Using Tersoff in LAMMPS, we look for the biaxial strain in the (001) plane that brings the volume per atom of Si5C (P2/m) to 15.94 Å³, within 0.03 Å³. Keep in mind that the settings are fixed in advance. Only -2.25, -1.5, -0.75 and 0 % can be used.

A first calculation at −1.5 % yields 15.77 Å³.

At this point the value is too low. It is known that stretching a crystal usually gives it more volume, so the search moves to −0.75 %. The result there is 15.95 Å³. This meets the tolerance, and the search finishes.